# Locating a wanted effective electron mass among crystals that contain cadmium

One candidate at a time, PBEsol calculations in VASP 6.6.1 give the effective electron mass of 13 crystals that contain cadmium, with the aim of reaching 0.314 mₑ within 0.030 mₑ. The table below collects the minimum direct gap of the candidates, as found in earlier calculations.

\begin{tabular}{lrr}
\hline
candidate & structure & minimum direct gap (eV) \\
\hline
Cd5SeS4 & Imm2 & 0.806 \\
Cd3Pb3SeS5 & P3m1 & 0.943 \\
MgCdWGeO6 & R3 & 1.724 \\
Cd5TeSeS3 & Imm2 & 0.440 \\
Mg5CdO6 & C2/m & 2.865 \\
Be3Cd3SeS5 & Cm & 1.813 \\
MgCdO2 & I-42d & 1.149 \\
Be3CdTe2Se2 & Pm & 1.592 \\
SrCdAsF & P4/nmm & 0.938 \\
CdP2 & Pna2\_1 & 1.678 \\
Cd3Br4F2 & I4/mmm & 1.738 \\
Mg5Cd2O7 & R-3m & 2.161 \\
ZnCd3Se2S2 & Cmm2 & 0.816 \\
\hline
\end{tabular}

In earlier results for crystals that contain cadmium, a larger effective electron mass is mostly found together with a larger minimum direct gap. This helps in picking the next candidate.

The first result is that of SrCdAsF: 0.162 mₑ. This is below the target, and MgCdO2 is chosen next for its larger minimum direct gap of 1.149 eV. It yields 0.227 mₑ. A straight line through the last two results puts the target at a minimum direct gap of about 1.431 eV. Of the candidates left, Be3CdTe2Se2 comes nearest (1.592 eV), and it gives 0.180 mₑ. The rule of thumb does not hold for Be3CdTe2Se2, whose result moved away from the target. Other factors besides the minimum direct gap play a part, and the search goes on. With the value too low, a candidate with a larger minimum direct gap follows. Be3Cd3SeS5, whose minimum direct gap is 1.813 eV, gives 0.224 mₑ. According to a straight line through the last two results, a minimum direct gap of about 2.265 eV should meet the target. The closest of the remaining crystals is Mg5Cd2O7, with 2.161 eV, which gives 0.308 mₑ. The search ends here, as this crystal is the one that was looked for.